Effective hole mass among crystals that contain nitrogen

To find which of 11 crystals that contain nitrogen came to an effective hole mass of 0.41 mₑ, within 0.01 mₑ, candidates were calculated singly in VASP 6.6.1 with rSCAN. Structural relaxation had been done beforehand with r2SCAN.

Earlier calculations had given the band gap for each candidate, listed in the table below.

| candidate | structure | band gap (eV) |
|---|---|---|
| ScGa2In3N6 | C2 | 1.3 |
| Sc3In2N5 | Immm | 1.4 |
| YZrNO2 | Pmma | 1.3 |
| Al3In2N5 | Immm | 2.6 |
| AlGa3B2N6 | Cm | 3.2 |
| YSc6GaN8 | C2 | 0.7 |
| LuZrNO2 | Pmma | 1.4 |
| GaIn5N6 | R3 | 0.3 |
| Sc5InN6 | C2/m | 0.8 |
| YScGaN3 | Imm2 | 1.3 |
| Al5GaP4N2 | Cm | 0.6 |

In earlier results for crystals that contain nitrogen, those with a larger band gap tended to have a larger effective hole mass. Candidates were chosen with this in mind. LuZrNO2 was calculated first. Its effective hole mass was 0.54 mₑ. To bring the value down, YSc6GaN8 was calculated next, its band gap being 0.7 eV and thus smaller. The result was 0.38 mₑ. Taking a linear estimate through the two latest results, the target corresponded to a band gap of about 0.8 eV. Sc5InN6 came nearest with 0.8 eV and gave 0.41 mₑ. As this crystal met the target of 0.41 mₑ, it was taken as the result of the search.